**Screening crystals of space group I-43m by density**

Goal of this workflow: among 13 crystals of space group I-43m, find one whose density is within 0.2 g/cm³ of 15.9 g/cm³. The candidates are calculated one at a time in VASP at the PBE level. Each candidate's mean atomic mass is available from the outset and is listed below.

```
candidate,mean atomic mass (u)
Cd7S,102.4
Mo3Si4,57.2
GaSb,95.7
ScZr3N4,46.8
In4O,95.1
GaIr4,167.7
Zn3Sb4O6F6,47.0
FeBr4,75.1
CaO,28.0
MnGa15As16,71.9
Rb4O,71.6
BeH2,3.7
K4Sn,55.0
```

Previous results for crystals of space group I-43m show density mostly increasing with mean atomic mass, so the candidates are chosen with that in mind.

For K4Sn, the first candidate, we get 1.5 g/cm³.

That is too low, so we move to a crystal with a higher mean atomic mass: GaIr4, at 167.7 u. It gives 16.0 g/cm³.

This crystal meets the target within the tolerance. The search took two runs in total.